Goal: the biaxial strain in its plane at which the ionisation energy of PbI2 (single layer) reaches 7.086 eV, within 0.009 eV. Calculations use PBE0@PBE in GPAW 26.7.0. Before these calculations, the geometries were relaxed with PBEsol. The available settings are -1, 0, +1 and +2 %. No others can be run.

The search starts at 0 %, which gives 7.144 eV. The value lies above the target. A second run at +2 % should show the direction. It gives 7.261 eV. By a straight line through the last two results, the target lies near -1.0 %. -1 % is the closest setting available. It yields 7.080 eV. The target was 7.086 eV. This result is within the tolerance. No further runs are needed.